## Searching crystals that contain indium for a given effective electron mass

Find which of 11 crystals that contain indium has an effective electron mass within 0.005 mₑ of 0.149 mₑ. Each candidate is calculated in turn, using PBE+D3(BJ) in GPAW. From earlier calculations, the band gaps of the candidates are as follows.

```
candidate         band gap (eV)
AlInTeSe (Pm)              0.66
GaIn5Se5S (Cm)             0.47
GaInSeS (P6_3mc)           0.59
In4TeSe2S (Pm)             0.36
Ga5In3Se8 (Cm)             0.53
Ga7InSe8 (P3m1)            0.66
In2BrClO2 (Pmm2)           2.12
In4Se3S (Pmn2_1)           0.47
In4TeSeS2 (Cm)             0.50
AlGaIn2O6 (R3)             2.00
Ga7InSe4S4 (Cm)            1.04
```

Earlier results suggest that, for crystals that contain indium, a larger band gap usually comes with a larger effective electron mass, so we choose accordingly.

Starting with AlGaIn2O6, the calculated effective electron mass is 0.219 mₑ.

The value is too high. Moving to a smaller band gap, AlInTeSe (0.66 eV) gives 0.130 mₑ.

A linear estimate from the last two results gives a band gap of roughly 0.95 eV. The closest remaining candidate is Ga7InSe4S4, at 1.04 eV, which gives 0.152 mₑ.

We have found the crystal matching 0.149 mₑ, after three runs.